### A screen of crystals of four elements for a chosen bulk modulus

The task was to find a crystal with a bulk modulus of 175 GPa, within 5 GPa, among 11 crystals of four elements. Calculations used SevenNet-0 in SevenNet, one crystal after another. Earlier work had computed the volume per atom for all candidates. The values follow.

| candidate | volume per atom (Å³) |
|---|---|
| MnFeCo4Ni2 (P3m1) | 10.690 |
| TaVBi2O8 (P2/c) | 15.472 |
| SrCaV2O6 (P4/mmm) | 11.681 |
| MgZnSi2O6 (R3) | 9.192 |
| Ti2MnCdO6 (R3) | 11.734 |
| BaNaTi2O6 (P4/mmm) | 12.496 |
| Al2GaSb2As (P3m1) | 27.750 |
| ZrHfTi2Si8 (Cm) | 15.627 |
| In3SbAsP (Imm2) | 30.593 |
| Na2CdFeAs2 (P-4m2) | 21.668 |
| CoCuSiGe (Pmn2_1) | 13.263 |

For crystals of four elements, earlier data linked volume per atom and bulk modulus. A larger volume per atom mostly came with a lower bulk modulus. That guided which candidate we tried.

1. A first calculation on CoCuSiGe gave a bulk modulus of 147 GPa.
2. The result was below the target. We chose MgZnSi2O6, whose volume per atom was smaller at 9.192 Å³. It gave 178 GPa.

This crystal met the target of 175 GPa. The search ended.